The task is to find which of 12 crystals that contain lanthanum has a formation energy of -2.006 eV/atom, within 0.100 eV/atom. The formation energy is calculated with PBEsol in the unnamed code, one candidate at a time.

We begin from the volume per atom of the candidates, available from earlier calculations and listed below.

| candidate | volume per atom (Å³) |
|---|---|
| LaOF (R-3m) | 15.6 |
| ThLaZn4 (Pmma) | 20.9 |
| LaNi2Ge2 (I4/mmm) | 16.9 |
| LaHo3N4 (Pm-3m) | 15.1 |
| LaFePO (P4/nmm) | 15.8 |
| ThLaIr6B4 (P6/mmm) | 13.7 |
| La2InNiSb4 (P-4m2) | 25.2 |
| La2NbVO8 (I-4) | 13.6 |
| La5As4P (Immm) | 28.1 |
| LaNbO4 (C2/c) | 13.6 |
| LaCdIr (P-62m) | 22.2 |
| LiLaGe (P6_3mc) | 22.7 |

Earlier results for crystals that contain lanthanum show that those with a larger volume per atom mostly have a higher formation energy. This guides the choice of the next candidate.

1. First we calculate LaOF, which gives -3.887 eV/atom.
2. To bring the value up, we move to a larger volume per atom and take LiLaGe, at 22.7 Å³. The calculation gives -0.671 eV/atom.
3. A linear estimate from the last two results places the target near a volume per atom of 19.8 Å³. The closest candidate left is ThLaZn4, with 20.9 Å³. It yields -0.290 eV/atom.
4. Against expectation, ThLaZn4 ends up further from the target. The volume per atom is a guide, not a law, and the search continues. To bring the value down, we move to a smaller volume per atom and take LaFePO, at 15.8 Å³. The calculation gives -2.028 eV/atom.

Since the result is within the tolerance, the search has found its crystal.